We ask at which biaxial strain in the (001) plane the band gap of Zn2SeS (P-4m2) reaches 2.597 eV, within 0.020 eV, and answer this with G0W0@PBE calculations in VASP. The structures used here had previously been relaxed with PBEsol. It should be kept in mind that the calculations were restricted to 0, +1.5, +3 and +4.5 %.

A first calculation at 0 % gives a value of 2.672 eV.

Starting from an end setting, the search obtained a value above the target, so only settings on the opposite side remain under consideration. Of these, +1.5 % is taken next and gives 2.600 eV. This meets the target of 2.597 eV within the tolerance, which concludes the search after two runs.